For HfSiSnO6 (P2), the strain along [010] under uniaxial stress giving a band gap of 5.31 eV within 0.01 eV is sought through HSE06@PBE calculations in GPAW. Geometry relaxation had been carried out with LDA before these calculations. Runs are available at -3, -1.5, 0, +1.5 and +3 % and at no intermediate values.

A first calculation at 0 % returns 5.37 eV. The value exceeds the target. Since a single run gives no direction, we try +1.5 % next, obtaining 5.34 eV. Next comes +3 %, the setting closest to the linear estimate of about +3.0 %. It gives 5.30 eV. Since this matches the target of 5.31 eV within the tolerance, no further runs are needed.

For reference, each run is given below in chronological order.

```
strain (%)  band gap (eV)
0                    5.37
1.5                  5.34
3                    5.30
```